This memo records a search for the biaxial strain in the (001) plane at which Cs2SnPbCl6 (P4/mmm) has a band gap of 1.50 eV, within 0.02 eV, using r2SCAN in VASP. Before these calculations, all structures had been relaxed with PBEsol. Calculations can be carried out for -2, -1, 0, +1 and +2 % only, and at no other setting.

Run 1 at 0 %: 1.38 eV. The result is below the target. A second run at -2 % is needed to see which way to go, and it gives 1.06 eV. Drawing a straight line through the last two points puts the target near +0.8 %. The run at +1 %, the closest available setting, gives 1.44 eV. Correct direction, insufficient step. Next: +2 %. Result: 1.50 eV. The target of 1.50 eV is met within tolerance, and the search stops here.